This search goes through 12 crystals that contain gallium to find one with a mean nearest-neighbour distance of 2.505 Å within 0.020 Å. The calculations use PBE+D4 in CP2K, one crystal at a time.

For all candidates, the mean atomic mass is known in advance. The values are as follows.

```
candidate,structure,mean atomic mass (u)
AlGa2Sb2P,I-4m2,73.49
AlGaSbAs,R3m,73.35
Al3Ga4InSb8,R3m,90.55
Al3Ga3SbN5,Cm,40.16
Al3Ga2As5,I-4m2,59.50
GaInO2,P6_3/mmc,54.14
Al3GaSb2As2,Amm2,68.00
AlGa2Sb3,P3m1,88.62
Ga2SbP,P-4m2,73.05
Ga2AsN,P-4m2,57.09
GaBAs2,R3m,57.59
Ga3InAs2P2,Pm,66.97
```

Since earlier results for crystals that contain gallium show that a higher mean atomic mass mostly goes with a larger mean nearest-neighbour distance, the mean atomic mass serves as a guide in this search.

A first calculation, for GaInO2, yields 2.085 Å.

The result lies below the target. We therefore move to a higher mean atomic mass and calculate AlGa2Sb2P (73.49 u), which yields 2.535 Å.

A straight line through the last two results places the target at a mean atomic mass of about 72.20 u. The closest remaining candidate is Ga2SbP (73.05 u), which gives 2.465 Å.

This is too low, so a crystal with a higher mean atomic mass is next: AlGaSbAs, whose mean atomic mass is 73.35 u. It gives 2.515 Å.

The search is complete after four runs, with this crystal as the result.